# Finding the biaxial strain in the (100) plane at which Ge (P4_32_12) reaches a target minimum direct gap

At which biaxial strain in the (100) plane does the minimum direct gap of Ge (P4_32_12) reach 1.619 eV, within 0.020 eV? This question is answered by calculations with revPBE0 in VASP. The geometries entering these calculations come from an earlier relaxation with HSE06. Only the settings -1.5, 0, +1.5 and +3 % can be used in the calculations.

Starting at -1.5 %, the value comes out as 1.676 eV. An initial value above the target, obtained at the limit of the range, left settings on only one side to try. Next was +1.5 %: 1.490 eV. According to a straight line through the last two points, the target lies at roughly -0.6 %. At 0 %, the nearest available setting, the value is 1.622 eV. This agrees with the target of 1.619 eV within the tolerance, which concludes the search after three runs.

A complete list of the runs, given in the order in which they were performed, appears in the table below.

| strain (%) | minimum direct gap (eV) |
|---|---|
| -1.5 | 1.676 |
| 1.5 | 1.490 |
| 0 | 1.622 |